We seek the biaxial strain in the (100) plane at which In8Sb3As5 (Pm) has a density of 5.463 g/cm³, within 0.020 g/cm³. The calculations use PET-OMat-S in UPET. We can run the calculation at -1.5, 0, +1.5 and +3 %, and at no other setting.

The first run is at 0 %. It gives 5.344 g/cm³. The value so far is too low. We know that stretching a crystal usually lowers its density. The next setting is therefore −1.5 %. It gives 5.450 g/cm³. That lies within the tolerance. The search took two runs.